### The pressure at which Ga4SbN3 (P3m1) reaches a set lattice parameter a

Runs with LDA in CP2K are used to find the pressure at which Ga4SbN3 (P3m1) reaches a lattice parameter a of 3.143 Å. A deviation of up to 0.001 Å is accepted. Calculations are available only at 0, 0.5, 1 and 2 GPa.

At 0 GPa, the first run gives 3.151 Å.

A result that is too high calls for a change of setting. The change is chosen because pressure usually shortens the lattice parameters. 0.5 GPa is taken next. It yields 3.147 Å.

By a straight line through the last two results, the target lies at about 1.00 GPa. Of the available settings, 1 GPa is nearest. It yields 3.143 Å.

The tolerance is met. The search took three runs in total.